We look for the share of Cd replaced by Zn at which Cd4TeSe2S (Pmm2) has a Young's modulus of 65 GPa, within 1 GPa, using PET-MAD-S 1.6 in UPET. Runs are possible only at the following settings: 25, 50, 75 and 100 %.

Starting at 100 %, we get 76 GPa. Since the first run already used a setting at the edge of the range and gave too high a value, only one direction is left. The run with 75 % gives 65 GPa. The run at 75 % gives 65 GPa, which meets the target of 65 GPa. This took two runs.